Finding the pressure at which ZnPb2N2 (I4/mmm) reaches a wanted volume per atom

At which pressure does the volume per atom of ZnPb2N2 (I4/mmm) reach 16.69 Å³, within 0.09 Å³? We answer this with LDA calculations in SIESTA 5.4.2. Runs can be performed at 0, 2.5, 5 and 10 GPa, but not at any intermediate setting.

A first run at 5 GPa gives 16.23 Å³. So far the value is too low. We know that pressure lowers the volume per atom, so the search continues with 2.5 GPa and obtains 16.73 Å³. This matches the target of 16.69 Å³ within the tolerance, so the search ends. Between the calculated points, a value of exactly 16.69 Å³ corresponds to about 2.70 GPa.